The aim is to find the biaxial strain in the (001) plane at which TaRuWMo (F-43m) has a density of 14.76 g/cm³, within 0.03 g/cm³. The density is calculated with PBEsol in GPAW. Calculations are available only at 0, +1, +2 and +3 %.

At 0 %, the first run yields 15.11 g/cm³. The value so far is too high. Since stretching a crystal usually lowers its density, the next setting is +1 %, which gives 14.93 g/cm³. Drawing a straight line through the last two results gives about +1.9 % for the target. We use +2 %, the nearest available setting, and obtain 14.76 g/cm³. With this result inside the tolerance, the search is complete after three runs.